This search asks at which number of layers GeSe (Pnma) reaches an electron affinity of 3.725 eV, within 0.020 eV. The unnamed code with rVV10 supplies the values. Only the settings 1, 2, 3 and 4 layers are available for a run, and the search stays within them.

Starting at 4 layers, we find 3.850 eV. The search starts at the end of the available range, but the value there is too high. As a result, every remaining candidate lies on one side, and 3 layers comes next. It yields 3.807 eV. The value moves toward the target without reaching it. A run further on, at 1 layer, returns 3.550 eV. The target falls between the values at 1 layer and 3 layers. We therefore choose 2 layers, between the two, and get 3.728 eV. This meets the target of 3.725 eV within the tolerance, after four runs in total.